The question addressed is which biaxial strain in the (0001) plane gives MoSn3S8 (R-3m) a mean nearest-neighbour distance of 2.498 Å to within 0.001 Å. The answer comes from a series of PET-MAD-S 1.6 calculations in UPET. Calculations are limited to a fixed set of settings, namely -1, 0, +1 and +2 %.

A first calculation at 0 % yields 2.496 Å. It is known that stretching a crystal usually moves its atoms apart. With the value so far too low, the workflow continues on the side this indicates and calculates +1 %, which yields 2.499 Å. With this, the target of 2.498 Å is met within the tolerance, and no further runs are needed. If the results are interpolated, exactly 2.498 Å corresponds to a setting of about +0.67 %.